On the share of Sn replaced by Nb required for a given density of states near the Fermi level of SnS2 (CdI2 type)

The task is to find the share of Sn replaced by Nb at which the density of states near the Fermi level of SnS2 (CdI2 type) reaches 0.314 states/eV per atom, within 0.010 states/eV per atom. This is answered by calculations with rVV10 in VASP. Only the settings 25, 50, 75 and 100 % are available for the runs.

Starting at 100 %, the calculation gives 0.555 states/eV per atom. The first run, at the extreme setting, gave a value that was too high, which leaves only one direction open. The run at 75 % comes next and yields 0.459 states/eV per atom. Since the last step went the right way but fell short, the next run is at 50 %. It yields 0.367 states/eV per atom. A linear estimate from the last two results places the target at about 36 %. The closest setting available, 25 %, gives 0.320 states/eV per atom. This lies within the tolerance of the target value, and no further runs are needed.